Which of 13 crystals of space group Imm2 that contain tin has a Young's modulus of 68 GPa, within 10 GPa? To answer this, we calculate the Young's modulus with PET-MAD-S 1.6 in UPET 0.3.1, one candidate at a time.

The following table shows the formation energy of the candidates, as found in earlier calculations.

| candidate | formation energy (eV/atom) |
|---|---|
| Au2SnS3 | −0.125 |
| Hf2GeSnC2 | −0.020 |
| CuAuSn2 | −0.054 |
| GeSnC14 | 1.020 |
| Ge9Sn | 0.020 |
| Au2SnTe3 | −0.081 |
| SnPb2C3 | 1.197 |
| Ge4Sn | 0.030 |
| Ge3Sn3N8 | 0.070 |
| Si3Ge2Sn | 0.081 |
| Si7GeSn2 | 0.098 |
| GeSn4C | 0.508 |
| GeSn5Pb4 | 0.122 |

In earlier results for crystals of space group Imm2 that contain tin, the formation energy and the Young's modulus have mostly risen together, so that a higher formation energy usually means a higher Young's modulus. We follow this pattern when choosing the next candidate.

For the first candidate, Ge3Sn3N8, the Young's modulus is 302 GPa.

This is above the target. A lower formation energy should help. Au2SnTe3 has a formation energy of −0.081 eV/atom, and its result is 33 GPa.

A straight line through the last two results puts the target at a formation energy of about −0.061 eV/atom. Of the remaining candidates, CuAuSn2 comes nearest, with −0.054 eV/atom, and gives 74 GPa.

This matches the target within the tolerance, so this crystal is the one we were looking for.